We have 11 crystals with the Heusler structure and want one whose volume per atom is 17.352 Å³, plus or minus 0.200 Å³. One candidate at a time, we calculate it with MACE-MPA-0 in MACE. The table gives the mean atomic mass for each candidate, which we have already.

```
candidate  mean atomic mass (u)
AuPd2Sn                   132.1
AgPd2Sn                   109.9
HfV2Si                     77.1
NbAlFe2                    57.9
Co2RuSi                    61.8
AlCo2W                     82.2
MnCo2Pb                    95.0
CuRh2Sn                    97.0
Ni2AuSb                   109.0
ZrCu2Hg                   104.7
TbGaAg2                   111.1
```

Among crystals with the Heusler structure, a higher mean atomic mass has mostly gone with a larger volume per atom in earlier results, so we can use the mean atomic mass as a guide. So we try ZrCu2Hg first, and the volume per atom is 16.543 Å³. We're under the target, so the next candidate should have a higher mean atomic mass. AgPd2Sn has 109.9 u, and it comes out at 17.265 Å³. That is within the tolerance, so this crystal is the one we were looking for, found after two runs.